**Finding the share of Te replaced by Se that gives AgInTe2 (I-42d) a chosen formation energy**

The share of Te replaced by Se is adjusted until the formation energy of AgInTe2 (I-42d) lies within 0.01 eV/atom of −0.42 eV/atom. Each run uses HSE06 as implemented in VASP 6.6.1. Runs could be carried out at 0, 25, 50, 75 and 100 % and at no other setting.

The search begins at 25 %, which gives −0.45 eV/atom. The first value falls below the target. A second run at 75 % is needed to find the direction, and it gives −0.52 eV/atom. A straight line through the last two runs reaches the target at about 4 %. The nearest available setting is 0 %, which gives −0.42 eV/atom. The result meets the target of −0.42 eV/atom within the tolerance. No further run is needed, and the search ends after three runs.

The complete set of runs is given below in the order of execution.

```
share replaced (%)	formation energy (eV/atom)
25	-0.45
75	-0.52
0	-0.42
```